Target: a strain normal to the plane of 1.811 % for ZrTi3O8 (P2/m), with a tolerance of 0.400 %. We vary the biaxial strain in the (100) plane and calculate each case with PBE in VASP. The available runs are at -3, -1.5, +1.5 and +3 % only.

At +1.5 % the result is −1.812 %. The value so far is too low. Since a crystal that is stretched in a plane usually gets thinner across it, the next setting to try is −3 %, and it gives 3.654 %. From the last two runs, a straight line gives about −1.5 %. Closest available is −1.5 %, which gives 1.855 %. That is within the tolerance, so the search stops here.